Target for MgSe (rock salt): band gap of 1.51 eV, tolerance 0.02 eV. The setting varied is shear strain between [110] and [001]. Calculations use LDA in GPAW. The grid of settings is fixed at 0, +1.8, +3.6 and +5.4 %, so every run has to use one of these.

At 0 % the result is 1.72 eV. Too high on the first run, which already used an extreme setting. The search can only continue on the opposite side. +1.8 % gives 1.62 eV. Straight-line estimate: +3.8 %. Next run at +3.6 %, the nearest available, returns 1.52 eV. At +3.6 % the result, 1.52 eV, meets the target of 1.51 eV.

The table gives all runs described here, in chronological order.

| strain (%) | band gap (eV) |
|---|---|
| 0 | 1.72 |
| 1.8 | 1.62 |
| 3.6 | 1.52 |